This section seeks, among 12 films that contain silicon, a crystal whose work function equals 4.504 eV to within 0.050 eV, with each candidate calculated in turn using PBEsol as implemented in Quantum ESPRESSO 7.5.

The mean nearest-neighbour distance of each candidate, known from earlier calculations, is listed in the following table.

```
candidate	crystal structure	film	mean nearest-neighbour distance (Å)
Ta2MoSi6(001)	C222	13.1 Å	2.5400
VCoNiSi3(11-20)	R3m	7.6 Å	2.2735
TiIrSi2(010)	P2_1/m	8.0 Å	2.4073
IrSi2(111)	fluorite	13.1 Å	2.4246
TiVSi4(110)	F222	4.0 Å	2.4815
CaLaSi2(001)	–	8 Å, La at the surface	2.7343
TiNbSi4(010)	Amm2	7.0 Å	2.4648
NiSi2(111)	fluorite	9.3 Å	2.3055
YRu2Si2(100)	I4/mmm	8.3 Å	2.4864
CaSi(100)	–	11 Å, Ca at the surface	2.7237
HfSiO(100)	P4/nmm	6.5 Å	2.2079
NbSi2(0001)	P6_222	6.6 Å	2.5787
```

Among films that contain silicon, a larger mean nearest-neighbour distance has mostly gone together with a smaller work function in earlier results, which provides a guide for the search.

The search begins with NbSi2(0001), whose work function comes out as 4.146 eV.

Since this is too low, a crystal with a smaller mean nearest-neighbour distance is taken next: YRu2Si2(100), with a mean nearest-neighbour distance of 2.4864 Å, which gives 4.497 eV.

The target is met by YRu2Si2(100), whose value of 4.497 eV was reached after two runs.